Calculations with PBEsol, performed in VASP 6.6.1, are used to locate the pressure at which Al5Cu (Pmmn) has a lattice parameter c of 4.59 Å, within 0.01 Å. Calculations are available only at the following settings: 0, 1.5, 3 and 4.5 GPa.

The search begins at 0 GPa, where the result is 4.64 Å.

It is well established that pressure usually shortens the lattice parameters. As the current result was too high, the setting 1.5 GPa was the sensible next choice, and it returned 4.63 Å.

The last step went the right way but not far enough, so the next run is at 4.5 GPa, further on. It gives 4.59 Å.

The value is acceptably close to 4.59 Å, and no further runs are required.